**Search over thickness of a film with (010) faces for a wanted density of states near the Fermi level of NiPt5Si3 (Amm2)**

Runs with PBEsol in VASP were made to find the thickness of a film with (010) faces at which NiPt5Si3 (Amm2) had a density of states near the Fermi level of 0.485 states/eV per atom, within 0.010 states/eV per atom. Only the settings 5.6, 11.3, 16.9 and 22.5 Å were available for the runs.

At 22.5 Å, the first run gave 0.239 states/eV per atom. A value that was too low came from the first run, which had used the setting at the end of the range. The search therefore continued with 11.3 Å on the only side left, and this run gave 0.273 states/eV per atom.

The last step had gone the right way but not far enough, so the next run was made at 5.6 Å, further on. It gave 0.480 states/eV per atom. The tolerance was met at this point, and the search ended.